### Picking a crystal from crystals that contain sulfur by its Young's modulus

The question is which of 15 crystals that contain sulfur has a Young's modulus of 101.38 GPa, within 3.00 GPa. I calculated candidates one at a time using PET-OMat-S in UPET.

The table below gives the volume per atom of each candidate, taken from earlier calculations.

| candidate | volume per atom (Å³) |
|---|---|
| CdSnTeS (P4/mmm) | 27.243 |
| Ba2CeCrS6 (P4/mmm) | 26.178 |
| NaCrTeS4 (P2/m) | 23.915 |
| Zn4TeS3 (P3m1) | 22.394 |
| Sn4Se3S5 (R3m) | 25.594 |
| CaZnCr4S8 (F-43m) | 19.561 |
| CoNi2Sn2S2 (C2/m) | 16.324 |
| Zn3CdTe3S (Pm) | 28.580 |
| MgBe3SeS3 (R3m) | 17.130 |
| AlCuTeS (I2_12_12_1) | 23.020 |
| Mg2Zn5Te6S (R3m) | 29.511 |
| Pt2MoSnS8 (C2/m) | 22.088 |
| KPtS6I (P-31c) | 28.455 |
| Cd2TeS (R3m) | 31.044 |
| Hf4Te3S5 (Cm) | 26.397 |

For crystals that contain sulfur, earlier results point to a pattern: a larger volume per atom usually comes with a lower Young's modulus. That is what I went by here.

The search starts at Zn3CdTe3S, whose Young's modulus is 53.91 GPa. To bring the value up I chose CaZnCr4S8, with a smaller volume per atom (19.561 Å³). It gives 53.69 GPa. For CaZnCr4S8 the value went the wrong way despite its volume per atom. The rule of thumb does not hold every time, and I carried on. Since the result is below the target, I picked CoNi2Sn2S2, with a smaller volume per atom of 16.324 Å³. Its result is 99.01 GPa. This crystal is the match, and the search is finished after three runs.